Out of 12 crystals with the antifluorite structure, we want the one with a maximum zone-centre phonon frequency without LO shift of 287.33 cm⁻¹, within 10.00 cm⁻¹. Calculations use r2SCAN in VASP and treat one candidate at a time. The volume per atom of every candidate is already known from previous calculations. The values are collected here:

```
candidate  volume per atom (Å³)
Ru2P                       14.0
Li2O                        7.9
In2Si                      25.2
Pd2Si                      15.4
Ag2O                       15.5
Rb2Se                      43.5
Mg2C                       13.2
Cd2C                       16.6
Al2Cu                      15.7
Ni2Si                      12.2
In2Au                      23.7
Ta2Ni                      17.3
```

Among crystals with the antifluorite structure, a larger volume per atom has so far mostly gone with a lower maximum zone-centre phonon frequency without LO shift. This guides the choice of the next candidate.

1. The first candidate is In2Au, and its maximum zone-centre phonon frequency without LO shift comes out as 119.86 cm⁻¹.
2. As the value falls short of the target, the next candidate is chosen with a smaller volume per atom. This is Ni2Si (12.2 Å³), which yields 405.06 cm⁻¹.
3. The linear estimate through the last two points is a volume per atom of about 16.9 Å³. We calculate Cd2C, whose volume per atom of 16.6 Å³ is closest, and get 169.87 cm⁻¹.
4. Drawing a straight line through the last two results, we expect the target at a volume per atom of roughly 14.4 Å³. We take Ru2P (14.0 Å³) and obtain 357.69 cm⁻¹.
5. From the last two results, a linear estimate gives a volume per atom of about 15.0 Å³. Among the crystals not yet calculated, Pd2Si is closest with 15.4 Å³. Its result is 317.63 cm⁻¹.
6. The value exceeds the target, so Al2Cu, with a larger volume per atom of 15.7 Å³, comes next and gives 288.25 cm⁻¹.

This crystal matches the target of 287.33 cm⁻¹, and the search ends after six runs.